Which of 13 crystals of space group P222_1 comes to a formation energy of -3.318 eV/atom, within 0.100 eV/atom? Calculations with r2SCAN in VASP, made one candidate at a time, answer this.

The search draws on the known mean atomic mass of each candidate, given in this table.

```
candidate   mean atomic mass (u)
Li2ScInS4                     38
Sc2CuAgS4                     49
HfSi2GeO8                     36
ScInAu2S4                     85
Mg4HfTiSe8                    68
ScInAg2S4                     63
ScInCu2S4                     52
AlGaAg2S4                     55
AuPdSn4Bi4                   161
Ga2AgAuS4                     72
AlGa2InSb4                    96
GaInAg2Se4                    90
Mg4HfTiO8                     32
```

For crystals of space group P222_1, earlier results indicate that the formation energy is mostly higher where the mean atomic mass is higher. I chose the candidates accordingly. A first calculation for AuPdSn4Bi4 gave -0.013 eV/atom. The value was too high. Li2ScInS4 has a lower mean atomic mass (38 u) and gave -1.489 eV/atom. This is too high, so I turned to a crystal with a lower mean atomic mass: Mg4HfTiO8, whose mean atomic mass is 32 u. It gave -3.293 eV/atom. Its value matches the target of -3.318 eV/atom within the tolerance, so this is the crystal I was looking for.